We determine, through calculations with LDA in VASP, the pressure at which the band gap of WS3 (P4/ncc) equals 0.63 eV within 0.04 eV. The calculations start from structures that had already been relaxed with PBEsol. Runs were possible at 0, 1.5, 3 and 6 GPa and at no other settings, which limits the question to these points.

At 0 GPa, the initial run gives 0.87 eV. With the first run at a limit of the range and its value too high, the search could move in one direction only. It turned next to 3 GPa, and the result was 0.26 eV. A linear estimate from the last two runs points to about 1.2 GPa, so we run at 1.5 GPa, the closest available setting, and obtain 0.64 eV. The value is therefore acceptable, and the search concludes after three runs in total.